### On the share of W replaced by Mo required for a prescribed bulk modulus of WO3 (P6/mmm)

Calculations with PBEsol in the unnamed code are used to find the share of W replaced by Mo at which the bulk modulus of WO3 (P6/mmm) is 186 GPa, within 1 GPa. The set of settings at which runs are possible is limited to 0, 33.3, 66.7 and 100 %.

The search begins at 66.7 %, where the value is 176 GPa. As the result is too low and its dependence on the setting is not yet known, a second run follows at 100 %, which yields 171 GPa. From a linear estimate based on the last two runs, the target lies at about 0 %. The next run is therefore made at 0 %, the nearest available setting, and gives 186 GPa. The result is within the tolerance, so the search is complete after three runs.